The question is which strain along [100] under uniaxial stress brings the density of ZrVC2 (C2/m) to 6.267 g/cm³ within 0.004 g/cm³. I calculate this with r2SCAN in VASP. My calculations cover -1.6, -0.8, 0, +0.8 and +1.6 % and nothing else.

The first run, at +1.6 %, gives 6.233 g/cm³.
The last result was too low. Since stretching a crystal usually lowers its density, the target lies toward +0.8 %, and that run gave 6.251 g/cm³.
Drawing a straight line through the last two results, I expect the target at about +0.09 %. At 0 %, the nearest setting, I get 6.269 g/cm³.
That is close enough to the target of 6.267 g/cm³, and the search ends here.